We are looking for a crystal among 14 crystals of four elements whose density is 4.642 g/cm³, to within 0.200 g/cm³. Each candidate is calculated with HSE06 in the unnamed code, one after the other.

The following table lists the mean atomic mass of each candidate, known before the search.

```
candidate	structure	mean atomic mass (u)
MgZn2Hg2Te5	I-4m2	119.42
Sr2CaRuO6	I4/m	41.24
MgAg2GeTe4	I-42m	102.88
Ba2LaRuO6	P-1	61.06
Zr2TiGeO8	Cmm2	35.91
AlGaPN	I-4m2	35.42
RbK2Nb3O9	P3m1	39.09
ZrHfTa2Si2	Fmm2	114.63
Ti3GeN4O2	P1	30.43
Hf2SiGeO8	I-4m2	48.81
TiGeP2O	Cc	39.69
Zr4Ti4Ag3Hg	I4mm	90.05
NaZn2AlTe4	I-42m	86.39
Ag2HgSnSe4	I-42m	106.37
```

Among crystals of four elements, a higher mean atomic mass has mostly gone together with a higher density in earlier results. That trend helps decide which candidate to try next.

For the first candidate, ZrHfTa2Si2, the result is 11.052 g/cm³. The result is above the target, which points to a crystal with a lower mean atomic mass. Next is Ti3GeN4O2 (30.43 u), giving 3.208 g/cm³. Drawing a straight line through the last two results, we expect the target at a mean atomic mass of roughly 45.82 u. Hf2SiGeO8, with 48.81 u, is the nearest remaining candidate and gives 7.232 g/cm³. A linear estimate from the two most recent results gives a mean atomic mass of about 36.98 u. The nearest remaining crystal is Zr2TiGeO8, with 35.91 u, and it gives 5.308 g/cm³. From a linear estimate through the last two points, the target corresponds to a mean atomic mass near 31.44 u. The closest candidate left is AlGaPN, at 35.42 u, which yields 4.582 g/cm³. This is within the tolerance, so this crystal is the one sought.